We want a maximum zone-centre phonon frequency without LO shift of 293.25 cm⁻¹ for AlNi (CsCl type), within 0.90 cm⁻¹. The setting to change is the pressure. All runs are MACE-MPA-0 calculations in MACE 0.3.16. Only a fixed set of settings can be used. These are 0, 1.5, 3 and 4.5 GPa.

We begin with 0 GPa and obtain 274.92 cm⁻¹. The first setting lies at the end of the range. Its value is too low. So the search continues on the one side that is left, with 3 GPa. This gives 287.05 cm⁻¹.

By a straight line through the last two runs, the target lies near 4.5 GPa. The nearest setting is 4.5 GPa. It yields 292.88 cm⁻¹. This meets the target. The search is over after three runs.